We seek the strain along [100] under uniaxial stress at which BPO4 (I222) has a minimum direct gap of 8.132 eV. A deviation of 0.020 eV is accepted. The minimum direct gap is calculated with HSE06@PBE, using GPAW. The structures used here come from an earlier relaxation with PBE+D3(BJ). Calculations are available only at the following settings: -1.5, 0, +1.5 and +3 %.

The first run, at 0 %, gives 8.280 eV. The result lies too high. A single run cannot tell us the direction. A second run at -1.5 % gives 8.436 eV. On a linear estimate, the target lies at about +1.4 %. The nearest setting we can use is +1.5 %. There the value is 8.127 eV. That value falls within the tolerance, and the search stops here.